### Finding the biaxial strain in the (010) plane that gives CoNi2PtSi2Ge2 (Pm) a chosen volume per atom

Aim: find the biaxial strain in the (010) plane at which CoNi2PtSi2Ge2 (Pm) has a volume per atom of 13.55 Å³, within 0.01 Å³. Method: PBE, run in VASP. The choice is restricted to -1.5, -1, -0.5 and 0 %.

The first run, at 0 %, gives 13.68 Å³. The value so far is too high. Since stretching a crystal usually gives it more volume, the next setting is −1 %, on the side this points to. It gives 13.59 Å³. On a linear estimate the target lies at about −1.44 %. The nearest setting that can be used is −1.5 %. It gives 13.54 Å³. That is within the tolerance, so the search ends here.